At what biaxial strain in its plane does the minimum optical phonon frequency of TaS2 (single layer) come to 219.0 cm⁻¹ within 1.0 cm⁻¹? I determined this with r2SCAN calculations in the unnamed plane-wave code. The available runs cover 0, +1, +2 and +4 % and nothing in between.

I start at 0 % and get 225.0 cm⁻¹.

My first run used a setting at one end of the available range, and the value came out too high. That left only the settings on one side. I ran +1 % next, and it gave 219.5 cm⁻¹. This result meets the target within the tolerance, and two runs were enough.